## Pressure required for a target volume per atom of InN (wurtzite)

At which pressure does the volume per atom of InN (wurtzite) reach 15.32 Å³, within 0.03 Å³? Calculations with PBEsol in VASP answer this. Settings other than 0, 1.5, 3 and 6 GPa are not available.

The search begins at 0 GPa, giving 15.50 Å³. So far the value is too high, and pressure lowers the volume per atom. This points to 3 GPa, which gives 15.17 Å³.

The last two runs, joined by a straight line, reach the target at about 1.6 GPa. The run at 1.5 GPa, the nearest setting, yields 15.33 Å³. This meets the target within the tolerance, and no further runs are needed.